**Sheets that contain selenium with a desired ionisation energy**

Using GPAW with PBEsol+D3(BJ), we screen 8 sheets that contain selenium one by one for an ionisation energy of 5.630 eV within 0.010 eV. The underlying crystal structures were obtained by relaxation with PBEsol.

The band gap of each candidate is known from earlier calculations, as listed below.

```
candidate	band gap (eV)
Ga2TeSe	1.624
BiSb3TeSe5	0.583
GaSe	2.134
Al2TeSe	1.796
Sb2Se3	0.855
Na2SnH6Se6	1.946
BiSb3Se6	0.568
Sb4Se5S	0.971
```

Earlier results show that sheets that contain selenium with a larger band gap mostly have a higher ionisation energy. The selection follows this trend.

BiSb3Se6 is tried first, with an ionisation energy of 5.319 eV. This is too low, so a crystal with a larger band gap follows: Na2SnH6Se6 (1.946 eV), giving 5.385 eV. The result falls short of the target. Next is GaSe, with a larger band gap of 2.134 eV, which yields 5.635 eV. This crystal meets the target of 5.630 eV, ending the search after three runs.